### Finding the biaxial strain in the (001) plane at which Ga6P5N (C222) reaches a target mean nearest-neighbour distance

Target: a mean nearest-neighbour distance of 2.258 Å for Ga6P5N (C222), within 0.002 Å. Setting to vary: biaxial strain in the (001) plane. Each value is calculated with PET-OMat-S in UPET. Only -1.2, 0, +1.2 and +2.4 % can be used as settings.

At -1.2 %, the first run gives 2.225 Å. The value so far is too low. Since stretching a crystal usually moves its atoms apart, the next setting is 0 %. It gives 2.236 Å. The last two runs define a straight line. It meets the target at roughly +2.4 %. At +2.4 %, the nearest setting, we get 2.258 Å. Close enough. The search stops after three runs.